This section looks for one among 11 crystals of space group Imm2 that contain nickel with a minimum optical phonon frequency of 94.7 cm⁻¹, within 3.0 cm⁻¹. Candidates are calculated one at a time with MACE-MPA-0 in MACE.

The table below lists the bulk modulus of each candidate. These values come from earlier calculations.

```json
[
  {"candidate": "CoNiIrSi6", "bulk modulus (GPa)": 170.6},
  {"candidate": "NiPtRuSi6", "bulk modulus (GPa)": 154.0},
  {"candidate": "NiPtMo", "bulk modulus (GPa)": 281.6},
  {"candidate": "Al3CoNi", "bulk modulus (GPa)": 124.2},
  {"candidate": "TiNiS2", "bulk modulus (GPa)": 93.8},
  {"candidate": "Ni3Pd", "bulk modulus (GPa)": 190.5},
  {"candidate": "CoNiPdSi6", "bulk modulus (GPa)": 155.8},
  {"candidate": "Zn2NiTe3", "bulk modulus (GPa)": 47.2},
  {"candidate": "NiIrRuSi6", "bulk modulus (GPa)": 167.7},
  {"candidate": "Fe3NiB4", "bulk modulus (GPa)": 241.5},
  {"candidate": "VNiPt", "bulk modulus (GPa)": 246.6}
]
```

Among crystals of space group Imm2 that contain nickel, the bulk modulus and the minimum optical phonon frequency mostly rise together. So a higher bulk modulus points to a higher minimum optical phonon frequency. This guides the next choice.

The search starts with NiPtRuSi6. It gives 61.6 cm⁻¹. Since this is too low, Fe3NiB4 is chosen next. Its bulk modulus, 241.5 GPa, is higher. It gives 166.9 cm⁻¹. By a linear estimate, the target needs a bulk modulus of about 181.5 GPa. Among the remaining crystals, Ni3Pd is closest (190.5 GPa). It gives 104.3 cm⁻¹. A linear estimate from the last two results places the target near a bulk modulus of 182.7 GPa. The closest remaining candidate is CoNiIrSi6 (170.6 GPa). It gives 93.5 cm⁻¹. This is the crystal that was looked for. The search ends here.